The goal is to find which of 8 films that contain selenium has an ionisation energy of 5.77 eV, within 0.03 eV. The ionisation energy is calculated with PBE in the unnamed code, one candidate at a time. The table below lists the mean nearest-neighbour distance of each candidate. These values come from earlier calculations.

```
candidate             crystal structure                    film  mean nearest-neighbour distance (Å)
GaInSe3(11-20)                      R3c                  10.2 Å                                2.464
Cd3Hg2SeS4(11-20)                   R3m                   8.5 Å                                2.519
Zn3Cd3TeSe3S2(10-10)               P31m                   6.3 Å                                2.424
Cd4SeS3(11-20)                     P3m1                   8.5 Å                                2.521
Cd3Hg2Se2S3(11-20)                  R3m                   4.3 Å                                2.513
SnPb4Te2Se3(11-20)                  R3m                   6.7 Å                                2.837
K6Au6Ge3Se8S4(010)                    –  10 Å, S at the surface                                2.568
Cd5Te4Se(010)                       R3m                   6.9 Å                                2.762
```

We use a trend to guide the search. For films that contain selenium, earlier results link a larger mean nearest-neighbour distance to a lower ionisation energy in most cases.

The search begins with GaInSe3(11-20). Its ionisation energy is 5.86 eV. The last result is above the target. So I looked for a larger mean nearest-neighbour distance. Cd3Hg2SeS4(11-20) has a mean nearest-neighbour distance of 2.519 Å and gives 5.78 eV. The result lies within the tolerance. This crystal is the answer, found after two runs.